We looked for an ionisation energy of 5.596 eV, within 0.070 eV, among 9 sheets that contain copper. One candidate at a time was calculated with HSE06 in VASP. The calculations used structures that had previously been relaxed with PBE+D3(BJ). The following table reports, for each candidate, the band gap obtained in earlier calculations.

```
candidate               form  band gap (eV)
InCuTe2             5 layers          0.887
GaCuBr4             3 layers          1.579
CuAuO4F2            2 layers          2.047
LiHf2CuSe5      single layer          1.159
Al2Cu2Bi2S3Cl8  single layer          2.332
CuTe2Cl             2 layers          1.414
Cu2WS4              4 layers          2.229
LiCuBr2         single layer          4.133
CuCl                4 layers          3.755
```

For sheets that contain copper, earlier results indicate that the ionisation energy is mostly higher where the band gap is larger. The choice of candidates follows this trend. For the first candidate, Cu2WS4, the ionisation energy came out as 6.410 eV. To lower the result, the next candidate needed a smaller band gap. CuTe2Cl, with 1.414 eV, gave 5.819 eV. A linear estimate based on the last two results points to a band gap of about 1.106 eV. The next candidate was therefore LiHf2CuSe5, at 1.159 eV, which gave 5.174 eV. After three runs, no candidate met the search criterion. The values obtained, together with the selection rule, place the band gap of the sought crystal between 1.159 eV and 1.414 eV. No remaining untested crystal has a band gap in that range. The nearest value, 5.819 eV, was obtained for CuTe2Cl.